The minimum direct gap of crystals of space group R-3c and a search for a target value

This search covers 9 crystals of space group R-3c. The target minimum direct gap is 6.2 eV, with a tolerance of 0.1 eV. One candidate at a time is calculated with r2SCAN+rVV10, using VASP 6.6.1. The crystal structures had been relaxed beforehand with a different method, PBE.

The mean atomic mass of all candidates is already available. It is listed below.

```
candidate  mean atomic mass (u)
MgCO3                      16.9
LiBiO3                     52.8
Ga2O3                      37.5
CaCO3                      20.0
LiNbO3                     29.6
Sc2O3                      27.6
ZnCO3                      25.1
Al2O3                      20.4
CdCO3                      34.5
```

For crystals of space group R-3c, earlier results link mean atomic mass and minimum direct gap. When the mean atomic mass is higher, the minimum direct gap is mostly smaller. This guides the search.

First, ZnCO3 is calculated. Its minimum direct gap is 5.1 eV. Since the result is too low, the next candidate has a lower mean atomic mass. It is MgCO3, whose mean atomic mass is 16.9 u. The calculation gives 6.2 eV. This crystal meets the target within the tolerance. No further candidates are needed.